The question is which of 12 crystals of space group Cc that contain selenium has an effective hole mass of 0.290 mₑ, within 0.040 mₑ. The effective hole mass is calculated for one candidate at a time with PBE in GPAW 26.7.0.

Earlier calculations already give the band gap for every candidate, as listed here:

```
candidate	band gap (eV)
BiSbSe3	0.688
Li2GeSe3	1.582
GeSe4C	1.197
AlAgSeS	1.439
AlAgTeSe	1.009
GaCuSeS	0.303
LiPSe2	0.836
Li2GeSeS2	1.915
In2Se3	0.616
GaSbSe3	1.113
AlGaSe3	1.285
Cd3TeSeS	0.535
```

In earlier results for crystals of space group Cc that contain selenium, those with a larger band gap have mostly had a larger effective hole mass as well, and this guides the choice here.

Starting with AlAgSeS, the calculation gives 0.498 mₑ. That is too high, so the next candidate should have a band gap that is smaller: GeSe4C, with 1.197 eV. It gives 1.014 mₑ. This is a step away from the target for GeSe4C, which the rule of thumb did not predict, so the band gap is not the whole story. The search continues with the remaining candidates. As the result lies above the target, the search continues with GaCuSeS, where the band gap is smaller at 0.303 eV, and obtains 0.197 mₑ. Following a linear estimate based on the last two results, a band gap near 0.405 eV should hit the target. Among the candidates left, Cd3TeSeS (0.535 eV) is nearest and gives 0.167 mₑ. For Cd3TeSeS the value went the wrong way despite the rule of thumb, which shows that the band gap alone does not decide the outcome. Even so, the search goes on. Being too low, this calls for a candidate with a band gap that is larger. BiSbSe3, at 0.688 eV, gives 0.675 mₑ. The last two results, joined by a straight line, suggest a band gap of about 0.572 eV. That makes In2Se3 the next choice, with 0.616 eV, and it returns 0.310 mₑ. This is the one we were after, which ends the search after six runs.